**Shear strain between [100] and [001] as a control parameter for the minimum direct gap of Li2CdSiTe4 (I-4)**

For Li2CdSiTe4 (I-4), the shear strain between [100] and [001] required to bring the minimum direct gap to 1.70 eV, within 0.01 eV, was established by a series of PBE calculations with the unnamed code. Only the settings 0, +2.25, +4.5 and +6.75 % could be sampled in the calculations.

The search was started at 0 %, where 1.74 eV was found. The first run sat at the edge of the available settings and exceeded the target. The search therefore moved inward to +4.5 %, where the result was 1.70 eV. The deviation from the target of 1.70 eV is smaller than the tolerance, and the search was stopped at this point.